To identify which of 15 crystals of space group Pmmm that contain nickel had a density of states near the Fermi level of 1.30 states/eV per atom within 0.04 states/eV per atom, the candidates were calculated individually with LDA in VASP 6.6.1.

The table below gives the volume per atom of every candidate, as known from previous calculations.

| candidate | volume per atom (Å³) |
|---|---|
| Fe2CoNi | 10.02 |
| MnFe2Ni2Pd3 | 12.02 |
| FeNi4PdPt2 | 11.99 |
| Ni3Au | 11.78 |
| Fe2Ni2Pd3Rh | 12.44 |
| FeCoNi4Pt2 | 11.48 |
| Mn2NiAuO4 | 10.18 |
| MnFeNi4Pt2 | 11.69 |
| Ni3PbS4 | 17.75 |
| TiFeNi4Pt2 | 11.93 |
| NiPtMo2 | 13.66 |
| Co4Ni3Cu | 10.15 |
| MnFeCo3Ni3 | 10.06 |
| CrFeNi4Pt2 | 11.60 |
| InNi3 | 12.18 |

In earlier results for crystals of space group Pmmm that contain nickel, crystals whose volume per atom was larger mostly had a lower density of states near the Fermi level. Candidates were chosen with this in mind.

1. Starting with Fe2Ni2Pd3Rh, the calculation gave 0.96 states/eV per atom.
2. Being too low, the result led to the choice of Mn2NiAuO4, a crystal with a smaller volume per atom of 10.18 Å³, which yielded 0.51 states/eV per atom.
3. The value for Mn2NiAuO4 departed from the target rather than approaching it, indicating that factors other than the volume per atom were involved. As the value fell short of the target, the next candidate was Fe2CoNi, whose volume per atom was smaller at 10.02 Å³. The result was 1.63 states/eV per atom.
4. Being too high, the result led to the choice of Co4Ni3Cu, a crystal with a larger volume per atom of 10.15 Å³, which yielded 1.25 states/eV per atom.
5. The value lay below the target, so the search moved to a smaller volume per atom. For MnFeCo3Ni3, with 10.06 Å³, the calculation gave 1.29 states/eV per atom.

This crystal matched the target of 1.30 states/eV per atom, and the search ended after five runs.